At what strain along [001] under uniaxial stress does the uniaxial stress of ScNiSb (half-Heusler) reach 4.298 GPa, within 0.500 GPa? Calculations with PBEsol in VASP answer this. No setting other than -2.4, -1.2, +1.2 and +2.4 % is open for a run.

At −1.2 %, the first result is −2.352 GPa. So far the result is too low. Since more stretching needs more tensile stress, the search moves to +1.2 %. The value there is 2.170 GPa.

A straight line through the last two runs reaches the target at about +2.3 %. The nearest available setting is +2.4 %. It gives 4.172 GPa. This is within the tolerance of the target. The search ends.

All runs described above are listed below in the order they were made.

| strain (%) | uniaxial stress (GPa) |
|---|---|
| −1.2 | −2.352 |
| 1.2 | 2.170 |
| 2.4 | 4.172 |